Screening crystals that contain sulfur for a target volume per atom

Among 14 crystals that contain sulfur, we look for one with a volume per atom of 17.57 Å³, within 0.50 Å³. The volume per atom is calculated with BLYP+D4 in VASP for one candidate after another. The following table gives the mean atomic mass of all candidates, known before the search begins.

| candidate | structure | mean atomic mass (u) |
|---|---|---|
| MoS2 | R3m | 53.4 |
| ZnS | wurtzite | 48.7 |
| BaS | rock salt | 84.7 |
| PbS | Cmcm | 119.6 |
| PbS | WC type | 119.6 |
| TaS2 | CdI2 type | 81.7 |
| BiS | CsCl type | 120.5 |
| MoS2 | P-3m1 | 53.4 |
| PbS | rock salt | 119.6 |
| MnS | rock salt | 43.5 |
| EuS | rock salt | 92.0 |
| CdS | wurtzite | 72.2 |
| VS2 | CdI2 type | 38.4 |
| HgS | zinc blende | 116.3 |

Earlier results for crystals that contain sulfur show that those with a higher mean atomic mass mostly have a larger volume per atom. We use this to guide the choice. First we calculate CdS and find 25.72 Å³. Since we are above the target, we choose a crystal with a lower mean atomic mass. VS2, at 38.4 u, gives 16.94 Å³. The last two results, joined by a straight line, reach the target at a mean atomic mass of roughly 40.8 u. MnS, with 43.5 u, is the nearest candidate left, and its result is 15.32 Å³. Contrary to the rule of thumb, MnS took us further from the target. The mean atomic mass is evidently not the only factor, so we carry on. We fall short of the target, so the next candidate is MoS2 (R3m), with a higher mean atomic mass of 53.4 u. Its result is 17.55 Å³. This is the crystal we were looking for, and the search ends here after four runs.